The aim is a maximum zone-centre vibration frequency of 86.8 cm⁻¹ for Pb (fcc), within 1.0 cm⁻¹, by changing the share of Pb replaced by Sn. Each setting was calculated with PBEsol, using VASP. Since the calculations can only be done at 0, 25, 50, 75 and 100 %, the question really comes down to which of these settings gets closest.

A first run at 25 % gives 74.5 cm⁻¹. This is below the target. With only one point it is not clear in which direction to move, so I tried 0 % next, which gives 68.8 cm⁻¹. If the value changed linearly, the target would be reached near 79 %. So the next run is at 75 %, the nearest setting available, giving 86.3 cm⁻¹. That is close enough to 86.8 cm⁻¹, so no further runs were needed.

If it helps, this table lists each run from the first to the last.

```
share replaced (%)  max. vibration at Γ (cm⁻¹)
25                                        74.5
0                                         68.8
75                                        86.3
```